## Selection of a crystal by band gap from crystals that contain aluminium

Among 13 crystals that contain aluminium, one with a band gap of 4.22 eV, within 0.10 eV, was sought. Candidates were calculated one after another with PBEsol+D3 in GPAW 26.7.0. Values of volume per atom for all candidates were available from earlier calculations and are tabulated below.

```
candidate     structure  volume per atom (Å³)
CaAl2Si2          P-3m1                20.328
AlN            wurtzite                10.419
AlGaSbAs            R3m                25.350
SrAl2Bi2       P6_3/mmc                30.942
BaAl4            I4/mmm                22.559
InAlN2           Pmn2_1                12.595
Al2Ga4As5P           P1                22.220
AlIn2Sb2P         I-4m2                28.836
GaAl3N4           P-4m2                10.742
CaAl2       cubic Laves                20.507
Al2GaPN2           P2_1                13.374
Al2GaSb3           P3m1                28.496
AlAs        zinc blende                22.616
```

The search drew on earlier results for crystals that contain aluminium, in which a larger volume per atom mostly coincided with a smaller band gap.

The search began with Al2GaPN2, which gave 2.63 eV.

Too low. A smaller volume per atom was sought, and AlN, at 10.419 Å³, gave 4.17 eV.

This was the crystal sought, and the search for 4.22 eV ended after two runs.